Screening crystals with the wurtzite structure for a target shear modulus

Among 8 crystals with the wurtzite structure, I'm looking for one whose shear modulus comes to 41.8 GPa, within 1.0 GPa. Method: PET-OMAD-S in UPET, one candidate per run. Here is the mean nearest-neighbour distance for each candidate, taken from earlier calculations.

<table>
<tr><th>candidate</th><th>mean nearest-neighbour distance (Å)</th></tr>
<tr><td>MgSe</td><td>2.57</td></tr>
<tr><td>BN</td><td>1.56</td></tr>
<tr><td>MgO</td><td>1.98</td></tr>
<tr><td>MgTe</td><td>2.79</td></tr>
<tr><td>CdSe</td><td>2.63</td></tr>
<tr><td>HgS</td><td>2.54</td></tr>
<tr><td>CdS</td><td>2.52</td></tr>
<tr><td>GaSb</td><td>2.64</td></tr>
</table>

Past results on crystals with the wurtzite structure point one way. A larger mean nearest-neighbour distance usually comes with a lower shear modulus, and that helps decide what to try.

Candidate 1 is HgS, with a shear modulus of 13.3 GPa. That's too low, so next is a crystal with a smaller mean nearest-neighbour distance: CdS, at 2.52 Å. It gives 16.6 GPa. The result is below the target, so the next candidate should have a smaller mean nearest-neighbour distance. MgO has 1.98 Å and comes out at 41.5 GPa. This result fits, so this crystal is the answer and the search ends.